This section searches 13 crystals that contain germanium for a crystal with an effective electron mass of 0.19 mₑ, to within 0.02 mₑ. Each candidate in turn is calculated in GPAW with PBEsol. Before these calculations, all structures were relaxed with r2SCAN. For every candidate the band gap is already known from earlier calculations. The table below collects these values.

| candidate | structure | band gap (eV) |
|---|---|---|
| ZnGeAsP | P-4 | 0.76 |
| GeSnTeSe | R3m | 0.39 |
| SiGeO4 | P2_1/c | 2.89 |
| Mg2GeSn2O8 | C2/m | 1.62 |
| Na3AgGe2S6 | P1 | 1.43 |
| ScInSiGeO7 | P1 | 3.23 |
| ZnGeP2 | I-42d | 1.11 |
| ZnGeAsP | I2_12_12_1 | 0.75 |
| GeO2 | P6_222 | 3.22 |
| Cd2GeSn2O8 | C2/m | 0.71 |
| ZrGe2SnO6 | Fm-3m | 1.56 |
| NaAg3Ge2S6 | P1 | 0.87 |
| ZrGeO4 | P4/nbm | 3.37 |

For crystals that contain germanium, earlier results link a larger band gap to a larger effective electron mass in most cases. The choice of the next candidate follows this rule.

1. A first calculation, for GeO2, yields an effective electron mass of 0.56 mₑ.
2. Since the value exceeds the target, the search moves to ZrGe2SnO6, whose band gap of 1.56 eV is smaller. Its result is 0.30 mₑ.
3. Drawing a straight line through the last two points, one expects the target at a band gap of roughly 0.86 eV. The nearest remaining crystal is NaAg3Ge2S6, with 0.87 eV, which yields 0.19 mₑ.

Since this falls within the tolerance, the search is complete and this crystal is the answer.